# On the share of W replaced by Mo required for a prescribed effective electron mass of W2TeSe3 (single layer)

At which share of W replaced by Mo does the effective electron mass of W2TeSe3 (single layer) come to 0.355 mₑ, within 0.010 mₑ? This is determined from r2SCAN calculations carried out in VASP 6.6.1. Only the settings 0, 25, 50, 75 and 100 % are accessible to the calculations.

A first calculation at 50 % gives 0.440 mₑ. This exceeds the target. To establish which way the value changes, a second run is made at 100 %, with the result 0.552 mₑ. Since the last step went the wrong way, the setting is moved to the opposite side, to 0 %, where the value is 0.354 mₑ. The result is within the tolerance, so the search is complete after three runs.